## Which of the films that contain nitrogen has the wanted minimum direct gap

Target: minimum direct gap equal to 1.9 eV within 0.1 eV, among 13 films that contain nitrogen. Method PBE, code SIESTA 5.4.2, one candidate per run. The mean nearest-neighbour distance of each candidate is known from earlier calculations:

| candidate | crystal structure | film | mean nearest-neighbour distance (Å) |
|---|---|---|---|
| GaInN2(11-20) | – | 7 Å, Ga at the surface | 1.965 |
| BN(110) | zinc blende | 9.0 Å | 1.534 |
| GaN(10-10) | wurtzite | 5.5 Å | 1.874 |
| Ga2AsN(11-20) | P3m1 | 7.3 Å | 2.072 |
| Al2B2PN3(010) | Cm | 5.4 Å | 1.576 |
| YScN2(11-20) | – | 8 Å, Sc at the surface | 2.150 |
| ScInN2(010) | Pmmn | 9.1 Å | 2.258 |
| InN(11-20) | – | 7 Å, In at the surface | 2.141 |
| Ga2PN(11-20) | R3m | 7.1 Å | 2.049 |
| ScN(001) | rock salt | 6.8 Å | 2.205 |
| Y2ScAlN4(11-20) | – | 8 Å, Al at the surface | 2.020 |
| Y2ScBiN4(11-20) | – | 8 Å, Bi at the surface | 2.206 |
| AlN(11-20) | wurtzite | 9.3 Å | 1.860 |

For films that contain nitrogen, previous results show a trend: larger mean nearest-neighbour distance, mostly smaller minimum direct gap. The choice of candidates follows it.

1. YScN2(11-20) first: 1.4 eV.
2. Too low. Moving to a smaller mean nearest-neighbour distance, I ran GaInN2(11-20) (mean nearest-neighbour distance 1.965 Å) and got 1.0 eV.
3. The rule of thumb fails for GaInN2(11-20): its result is further from the target, so mean nearest-neighbour distance is not all that counts. Since the value is too low, a smaller mean nearest-neighbour distance is needed. AlN(11-20), with 1.860 Å, gives 3.0 eV.
4. From a straight-line estimate the target should lie at a mean nearest-neighbour distance of about 1.918 Å. Next is GaN(10-10) (1.874 Å), giving 2.0 eV.

That is close enough to 1.9 eV to be within the tolerance, so this crystal is the one sought.